Picking out a crystal of wanted minimum direct gap from crystals that contain potassium

The goal is a minimum direct gap of 2.2 eV, within 0.2 eV, among 14 crystals that contain potassium. Each candidate is calculated in turn, using WC in GPAW.

From earlier calculations, the volume per atom of every candidate is already known:

```
candidate         structure  volume per atom (Å³)
K2Te           antifluorite                44.273
K3BrO                 Pm-3m                27.703
K3Sb                  Fm-3m                36.891
KSnAs                P6_3mc                30.874
KCaBi                P4/nmm                39.933
Rb2KScF6              Fm-3m                18.340
KMgBi                P4/nmm                33.058
K2S            antifluorite                32.938
KMgAs                P4/nmm                26.440
KZnF3      cubic perovskite                13.293
KNbO3                  P4mm                12.789
Rb2KBiF6              Fm-3m                21.460
KNaSe                  Pnma                27.587
KMgSb                P4/nmm                31.178
```

The choice is guided by earlier results for crystals that contain potassium: where the volume per atom is larger, the minimum direct gap is mostly smaller.

First up is KSnAs: 0.5 eV. Since the result falls short, the next pick has a smaller volume per atom: Rb2KBiF6 at 21.460 Å³, yielding 4.8 eV. The linear estimate from the last two results is a volume per atom of about 27.152 Å³. KNaSe, with 27.587 Å³, is nearest among those left and gives 2.1 eV. That matches the target of 2.2 eV, and the search among crystals stops here.